At which share of Pd replaced by Pt does the density of PdTe2 (CdI2 type) come to 9.74 g/cm³, within 0.10 g/cm³? Calculations with PBEsol in GPAW are used to answer this. Calculations are available only at the following settings: 0, 33.3, 66.7 and 100 %.

The search starts at 33.3 %, with a result of 9.07 g/cm³. This is below the target, and a single run does not show which way to go, so a second run is made at 66.7 %. It gives 9.71 g/cm³. This meets the target within the tolerance. In total, two runs were needed.